Among 12 crystals that contain barium, a crystal with a minimum direct gap of 3.4 eV, within 0.1 eV, is sought. Each minimum direct gap comes from a PBEsol calculation in Quantum ESPRESSO 7.5, done one candidate after another. Earlier calculations give the formation energy for each candidate, as listed below.

```
candidate            structure  formation energy (eV/atom)
Ba2CdB6O12                 R-3                       -2.56
BaZnAsF                 P4/nmm                       -1.89
BaZrO3        cubic perovskite                       -3.37
BaCaMg4As4                P2/m                       -0.93
BaSO4                    F-43m                       -2.21
BaSrNCl                    R3m                       -1.48
Ba2TaBiO6                  R-3                       -2.61
Ba2ScNbO6                Fm-3m                       -3.24
BaNa4S2Cl2              P4/mmm                       -1.46
Ba3Zr2HfO9                Cmmm                       -3.42
Ba3SeS2                  P-3m1                       -2.11
Ba2Zr2Hf3O12               R-3                       -3.39
```

The choice is guided by earlier results for crystals that contain barium: those with a higher formation energy mostly have a smaller minimum direct gap.

The search begins with Ba3SeS2, which gives 2.1 eV.

Since the result is too low, Ba2TaBiO6 is chosen for its lower formation energy (-2.61 eV/atom). It gives 2.5 eV.

Too low. Next comes Ba2ScNbO6, whose formation energy is lower at -3.24 eV/atom, and it gives 2.7 eV.

Ba3Zr2HfO9 follows, as its formation energy of -3.42 eV/atom is lower and the last result was too low. The result is 3.5 eV.

This matches the target of 3.4 eV within the tolerance, and after four runs the crystal sought has been found.